Exercise: choosing among crystals of space group I4mm that contain copper by minimum optical phonon frequency

Among 12 crystals of space group I4mm that contain copper, we seek a minimum optical phonon frequency of 204.4 cm⁻¹, within 5.0 cm⁻¹. Each trial is one PBEsol calculation in the unnamed plane-wave code.

From earlier calculations, the candidates have the following values of mean nearest-neighbour distance.

| candidate | mean nearest-neighbour distance (Å) |
|---|---|
| NiCuSn | 2.59 |
| SrCuGe3 | 2.61 |
| InNiCu | 2.57 |
| BaCuSn3 | 2.82 |
| BaGa3Cu | 2.68 |
| TiAlCu | 2.59 |
| ZrTaCu | 2.77 |
| AlNiCu | 2.45 |
| ZrHfCu | 2.80 |
| AlCoCu | 2.43 |
| BaAl3Cu | 2.71 |
| BaCuGe3 | 2.67 |

Guide: in earlier results for crystals of space group I4mm that contain copper, the minimum optical phonon frequency is mostly lower where the mean nearest-neighbour distance is larger.

The search begins with BaCuGe3, giving 100.2 cm⁻¹.

Too low, so the next pick has a smaller mean nearest-neighbour distance: AlCoCu, 2.43 Å, giving 210.4 cm⁻¹.

The last two results, on a straight line, meet the target at a mean nearest-neighbour distance of about 2.44 Å. Nearest among those left: AlNiCu, 2.45 Å, giving 205.8 cm⁻¹.

This is the crystal sought, found after three runs.